Search among crystals of space group C2/m for a wanted mean nearest-neighbour distance

Using the unnamed code with r2SCAN+rVV10, the mean nearest-neighbour distance was computed candidate by candidate to find which of 11 crystals of space group C2/m comes to 2.83 Å within 0.04 Å. Below, the candidates are listed together with their mean atomic mass, which is known beforehand.

```
candidate     mean atomic mass (u)
HfTiO4                          48
Sc4AlN5                         28
HfSn3O8                         55
NiH2O2                          19
Ti2MoSe6                        74
Sc4GaN5                         32
Sc4InN5                         36
ScZn2Al2InO8                    34
SbBr3                           90
Al5Ag                           40
Bi4Sb2Te8S                     142
```

The choice of candidates was guided by earlier results for crystals of space group C2/m, in which those with a higher mean atomic mass mostly show a larger mean nearest-neighbour distance. To begin, Sc4AlN5 is taken, giving a mean nearest-neighbour distance of 2.17 Å. Since the value is below the target, the next choice is Ti2MoSe6, whose mean atomic mass is higher at 74 u. The result is 2.53 Å. Below target. Next is SbBr3, chosen for its higher mean atomic mass (90 u), with the result 2.82 Å. The search thus ends with this crystal, which meets the target within the tolerance.